Finding a crystal with a given maximum gap near the Fermi level among zinc-doped crystals

Here we search for a maximum gap near the Fermi level of 6.8 eV, within 0.2 eV, among 12 zinc-doped crystals. Candidates are calculated one at a time with r2SCAN+rVV10 in the unnamed code.

The following table shows the change in volume per atom for all candidates, known from earlier calculations.

| candidate | crystal structure | defect | change in volume (%) |
|---|---|---|---|
| SrYCuSe3 | Cmcm | Zn-doped, cell of 36 atoms | 0.478 |
| Sc2Ge2Te5 | P-3m1 | Zn-doped, cell of 36 atoms | -0.013 |
| GeSb2Te4 | R3m | Zn-doped, cell of 28 atoms | 0.181 |
| SiN2 | Pa-3 | Zn-doped, cell of 48 atoms | 1.368 |
| MgAg2SnTe4 | I-42m | Zn-doped, cell of 40 atoms | -0.933 |
| BN | P6_3/mmc | Zn-doped, cell of 48 atoms | 3.689 |
| Ga3InTeS3 | P3m1 | Zn-doped, cell of 32 atoms | -1.324 |
| YAl3B4O12 | R32 | Zn-doped, cell of 40 atoms | 2.017 |
| PbTe | rock salt | Zn-doped, cell of 32 atoms | 0.012 |
| AlBO3 | R-3c | Zn-doped, cell of 40 atoms | 2.043 |
| MgAl2O4 | Cmcm | Zn-doped, cell of 70 atoms | 0.687 |
| GaCuTe2 | I-42d | Zn-doped, +1.6% biaxial strain in the (001) plane, cell of 32 atoms | 1.186 |

For zinc-doped crystals, a larger change in volume per atom mostly goes with a larger maximum gap near the Fermi level, according to earlier results. This helps us decide which candidate to try.

First we calculate Zn-doped MgAg2SnTe4 and obtain 0.3 eV. Too low. Next is Zn-doped AlBO3, whose change in volume per atom is larger, at 2.043 %. Its result is 6.8 eV. We are within the tolerance now, so the search stops here with this crystal after two runs.